# Screening crystals that contain tellurium for a target mean nearest-neighbour distance

Which of 12 crystals that contain tellurium reaches a mean nearest-neighbour distance of 2.67 Å, within 0.02 Å? Candidates are calculated one after another with PBEsol in VASP. The candidates, with their known mean atomic mass:

| candidate | structure | mean atomic mass (u) |
|---|---|---|
| BiSbTe4 | C2/m | 140.19 |
| CeTeO | half-Heusler | 94.57 |
| ZnTe | zinc blende | 96.49 |
| ZnIn2TeSe3 | Cm | 94.22 |
| CaZnTe2 | P-31m | 90.16 |
| Na2HgSiTeSe3 | Cm | 79.90 |
| ZnInAsTe | R3m | 95.68 |
| Li3VTe3S | R3m | 60.83 |
| NaInTeSe | C2/m | 86.10 |
| ScNbSi2Te8 | Cm | 101.24 |
| Be3CdTe2Se2 | Pm | 69.07 |
| ZnCd3TeSe2S | Cm | 90.03 |

Earlier results for crystals that contain tellurium show that those with a higher mean atomic mass mostly have a larger mean nearest-neighbour distance. This guides the choice of the next candidate.

1. The first candidate is Be3CdTe2Se2, with a mean nearest-neighbour distance of 2.32 Å.
2. The value is too low. ZnTe, whose mean atomic mass is higher at 96.49 u, gives 2.63 Å.
3. A straight line through the last two results puts the target at a mean atomic mass of about 100.03 u. Closest among those left is ScNbSi2Te8 (101.24 u), which gives 2.68 Å.

This is close enough to 2.67 Å. The crystal sought has been found after three runs.